Control of the lattice parameter b of Al6CuRu2 (C2/m) by the pressure

Calculations with PBE in GPAW locate the pressure at which the lattice parameter b of Al6CuRu2 (C2/m) comes to 3.162 Å, accepting a deviation of 0.003 Å. We compute this quantity only at 0, 2.5, 5 and 10 GPa.

At 10 GPa, the calculation yields 3.119 Å.

So far the value is too low. The known trend that pressure usually shortens the lattice parameters points toward 2.5 GPa, and the run there produces 3.162 Å. With this value inside the tolerance around the target of 3.162 Å, the search concludes.